Search for a target maximum zone-centre phonon frequency without LO shift among crystals that contain aluminium

Among 10 crystals that contain aluminium, one with a maximum zone-centre phonon frequency without LO shift of 838.31 cm⁻¹, to within 20.00 cm⁻¹, is sought. Each candidate is calculated in turn with PW91 in VASP 6.6.1. The table lists the known mean atomic mass of every candidate.

| candidate | mean atomic mass (u) |
|---|---|
| ScAl3N4 (Pm-3m) | 22.74 |
| ScAl2GaN4 (P-42m) | 28.08 |
| YAl3 (Fm-3m) | 42.46 |
| AlRu (CsCl type) | 64.03 |
| AlN (wurtzite) | 20.49 |
| AlSb (zinc blende) | 74.37 |
| ScAlN2 (P4/mmm) | 24.99 |
| Al2O3 (R3m) | 20.39 |
| AlGaSbAs (P3m1) | 73.35 |
| NbMnAlCo (F-43m) | 58.44 |

Earlier data on crystals that contain aluminium show that the maximum zone-centre phonon frequency without LO shift is mostly lower where the mean atomic mass is higher. This holds for crystals that contain aluminium and directs the search. The search starts with NbMnAlCo, which gives 320.88 cm⁻¹. This is too low, so a crystal with a lower mean atomic mass is next: Al2O3, at 20.39 u. It gives 827.50 cm⁻¹. This crystal meets the target of 838.31 cm⁻¹, so the search stops here.